I wanted one of 12 crystals that contain cobalt with a longitudinal speed of sound of 4.67 km/s, within 0.10 km/s. The candidates were calculated one by one with PET-OMAD-S in UPET.

The mean atomic mass is already known for every candidate:

```
candidate   structure  mean atomic mass (u)
NaLi2Co3O6       C2/m                  25.8
CoB              Pnma                  34.9
In2CoAg3O6       C2/m                  59.0
CoSe2            Pa-3                  72.3
Co2RuSi3       P4/mmm                  50.5
CoNiSi4        P4/mmm                  38.3
Co2IrSi3       P4/mmm                  65.7
Co4CuPt3O8       R-3m                  63.3
CoSb3            Im-3                 106.1
Al2CoRu        P4/mmm                  53.5
CoPtO2           R-3m                  71.5
Ga2CoRu       Heusler                  74.9
```

The earlier results for crystals that contain cobalt point to a trend: a higher mean atomic mass mostly goes along with a lower longitudinal speed of sound. That's what guides the choice here. Co2IrSi3 comes first, at 5.70 km/s. Since the result is above the target, I picked a crystal with a higher mean atomic mass, Ga2CoRu with 74.9 u, and got 5.58 km/s. That's above the target. Next is CoSb3, whose mean atomic mass is higher at 106.1 u, and it gives 4.63 km/s. This crystal fits 4.67 km/s, which means the search is over after three runs.